The question is which of 9 elemental crystals has a product of resistivity and mean free path of 5.30 ×10⁻¹⁶ Ω m², within 0.60 ×10⁻¹⁶ Ω m². The product of resistivity and mean free path is calculated with RPBE in SIESTA 5.4.2, one candidate at a time.

The volume per atom of every candidate is available from previous calculations, listed below.

| candidate | volume per atom (Å³) |
|---|---|
| Ca (fcc) | 42.33 |
| Ba (fcc) | 56.91 |
| Al (fcc) | 16.36 |
| Ir (fcc) | 14.71 |
| K (bcc) | 67.59 |
| Na (bcc) | 38.58 |
| Mg (hcp) | 23.53 |
| K (hcp) | 67.09 |
| Ba (bcc) | 58.62 |

For elemental crystals, previous results suggest that the volume per atom and the product of resistivity and mean free path tend to rise together. So a candidate with a larger volume per atom is likely to have a larger product of resistivity and mean free path as well.

The first candidate is Ir, and its product of resistivity and mean free path comes out at 3.78 ×10⁻¹⁶ Ω m².

To bring the value up, the next candidate needs a larger volume per atom. That is Mg, with 23.53 Å³, which gives 9.88 ×10⁻¹⁶ Ω m².

The linear estimate through the last two runs is a volume per atom near 16.91 Å³. The best match left is Al, with 16.36 Å³, giving 5.02 ×10⁻¹⁶ Ω m².

So this crystal is the one, found after three runs.